**Finding a crystal with a chosen volume per atom among crystals of space group P6_3mc**

We look for a crystal with a volume per atom of 22.8 Å³, give or take 0.5 Å³, among 11 crystals of space group P6_3mc. Each candidate is calculated in turn with PET-OMAD-S in UPET.

The table below lists the mean atomic mass of each candidate, which is already known.

| candidate | mean atomic mass (u) |
|---|---|
| Mg2Ni3O8 | 27.13 |
| TiSiC2 | 24.99 |
| LaAuGe | 136.17 |
| H4NF | 6.17 |
| HgCdTe2 | 142.05 |
| TaInC2 | 79.95 |
| NaSnN | 51.90 |
| TaGeC2 | 69.40 |
| YAgSn | 105.16 |
| NbAlC2 | 35.98 |
| TaCuS2 | 77.15 |

For crystals of space group P6_3mc, earlier calculations show that the volume per atom is mostly larger where the mean atomic mass is higher. We made use of this trend when choosing candidates.

For TaCuS2, the first candidate, the calculated volume per atom is 15.8 Å³. The result is below the target. We therefore pick YAgSn, whose mean atomic mass is higher at 105.16 u, and obtain 22.9 Å³. This crystal therefore meets the requirement, which completes the search after two runs.